# Matching a wanted bulk modulus within crystals that contain gallium

The bulk modulus of 14 crystals that contain gallium is to be calculated with PBE in CP2K, one candidate at a time, until one meets 128.94 GPa within 4.00 GPa. Earlier calculations provide the volume per atom for every candidate, as summarised below.

| candidate | structure | volume per atom (Å³) |
|---|---|---|
| Al3Ga2InP6 | P31m | 21.77 |
| AlGaInSb3 | P3m1 | 32.48 |
| LiGaTe2 | R3m | 30.66 |
| AlGaCu | half-Heusler | 16.29 |
| AlGaPN | Pmm2 | 15.56 |
| GaNi3Hg2 | P4/mmm | 14.77 |
| GaInN2 | P3m1 | 14.09 |
| GaIn5P6 | P31m | 25.67 |
| YGa2InN4 | P-42m | 14.49 |
| Al2GaSb2As | Imm2 | 28.09 |
| GaNi | CsCl type | 12.50 |
| GaIn2Sb2P | P3m1 | 31.16 |
| GaInAsN | Pmm2 | 19.66 |
| Ga3AlAs4 | Pm-3m | 19.49 |

The choice of candidates was guided by earlier results for crystals that contain gallium, in which a larger volume per atom mostly came with a lower bulk modulus.

1. The first calculation, for Al2GaSb2As, yields 52.18 GPa.
2. The result is below the target, so GaInN2, with a smaller volume per atom of 14.09 Å³, is calculated next and gives 137.42 GPa.
3. The straight line through the last two points reaches the target at a volume per atom near 15.48 Å³, and AlGaPN, whose volume per atom of 15.56 Å³ is closest among those left, yields 111.80 GPa.
4. A linear estimate from the last two results places the target near a volume per atom of 14.58 Å³, so we take YGa2InN4, the closest remaining candidate at 14.49 Å³, which yields 133.40 GPa.
5. Since the result lies above the target, we turn to a crystal with a larger volume per atom, namely GaNi3Hg2 (14.77 Å³), which yields 126.28 GPa.

This is the crystal that was sought, and the search ends here.